Which of these 12 crystals of the NiAs type reaches a maximum zone-centre phonon frequency without LO shift of 169 cm⁻¹ within 6 cm⁻¹? Running them in turn with r2SCAN in the unnamed plane-wave code.

Candidates and their mean atomic mass, known in advance:

| candidate | mean atomic mass (u) |
|---|---|
| TiSn | 83 |
| ZrTe | 109 |
| CoSe | 69 |
| NiTe | 93 |
| TiS | 40 |
| ZrSe | 85 |
| NiAs | 67 |
| PdTe | 117 |
| ZrS | 62 |
| MgTe | 76 |
| BaO | 77 |
| NiS | 45 |

Earlier results on crystals of the NiAs type: as the mean atomic mass rises, the maximum zone-centre phonon frequency without LO shift mostly falls. A higher mean atomic mass usually means a lower maximum zone-centre phonon frequency without LO shift. This guides which candidate to try.

NiS first. Result: 295 cm⁻¹. Over target, so higher mean atomic mass next. Candidate TiSn, mean atomic mass 83 u. Result: 261 cm⁻¹. Too high. Next comes ZrTe, whose mean atomic mass is higher at 109 u. Its result is 190 cm⁻¹. Linear estimate for mean atomic mass: 117 u. PdTe is closest among those left, with 117 u. Value 166 cm⁻¹. The crystal we looked for is found. The search ends.